This search looks for a crystal with an elastic constant C13 of 67.0 GPa, within 10.0 GPa, among 14 crystals that contain carbon. Each candidate in turn gets a SevenNet-l3i5 calculation in SevenNet 0.13.0. Earlier calculations give the formation energy of each candidate, as listed below.

```json
[
  {"candidate": "TaMoC2", "structure": "P-3m1", "formation energy (eV/atom)": -0.0178},
  {"candidate": "ZrMoCN", "structure": "P3m1", "formation energy (eV/atom)": -0.4095},
  {"candidate": "HfNbC2", "structure": "P-6m2", "formation energy (eV/atom)": -0.6445},
  {"candidate": "ZrHfCO", "structure": "P3m1", "formation energy (eV/atom)": -1.7342},
  {"candidate": "Na4SrCS", "structure": "P-6m2", "formation energy (eV/atom)": 0.0399},
  {"candidate": "Si4GeC5", "structure": "I-4", "formation energy (eV/atom)": -0.1376},
  {"candidate": "Hf2TiC3", "structure": "P-3m1", "formation energy (eV/atom)": -0.9434},
  {"candidate": "HfW2C3", "structure": "P-3m1", "formation energy (eV/atom)": -0.2734},
  {"candidate": "Ta2Nb2CN3", "structure": "P-6m2", "formation energy (eV/atom)": -0.7456},
  {"candidate": "WMoC", "structure": "I-4m2", "formation energy (eV/atom)": -0.0471},
  {"candidate": "In2CO", "structure": "P-6m2", "formation energy (eV/atom)": -0.1898},
  {"candidate": "TiZnSeC", "structure": "R3m", "formation energy (eV/atom)": 0.0192},
  {"candidate": "Ga2CO", "structure": "P3m1", "formation energy (eV/atom)": -0.4885},
  {"candidate": "SiSnC2", "structure": "P6_3mc", "formation energy (eV/atom)": 0.4134}
]
```

The choice follows a trend in earlier results for crystals that contain carbon: where the formation energy is higher, the elastic constant C13 is mostly lower.

For the first candidate, HfW2C3, the calculation yields an elastic constant C13 of 269.2 GPa. To bring the result down toward the target, we choose a higher formation energy: SiSnC2 with 0.4134 eV/atom, giving 65.0 GPa. That identifies the crystal in question, which ends the search after two runs.